We look for the strain along [1-100] under uniaxial stress at which the volume per atom of AlB5N6 (P-62m) reaches 9.203 Å³, within 0.020 Å³, and answer this with PBE+D3(BJ) calculations in Quantum ESPRESSO. We restrict the search to -4.5, -3, -1.5 and 0 %, since the setup allows runs at these settings only.

The first result is 9.531 Å³, at 0 %. The last run leaves the value too high. It is known that stretching a crystal usually gives it more volume. Accordingly, the next run takes -3 %, giving 9.333 Å³.

The last two runs define a straight line that meets the target at roughly -5.0 %. We take -4.5 %, the nearest available setting, and obtain 9.216 Å³. This falls within the tolerance, which completes the search in three runs.